The question here is which strain along [001] under uniaxial stress brings the volume per atom of Cu2ZnSnS4 (I-4) to 20.596 Å³ within 0.006 Å³. It is answered with PBE calculations in CP2K. At settings other than -2.25, -1.5, -0.75 and 0 %, no runs could be done.

A first run at 0 % results in 20.669 Å³.

Up to this point the value was too high. It is known that stretching a crystal usually gives it more volume, so the search moved to −1.5 % and obtained 20.592 Å³.

The difference from the target is within the tolerance, and the search was complete after two runs.

Exactly 20.596 Å³ would lie at about −1.422 %, based on interpolation between the runs.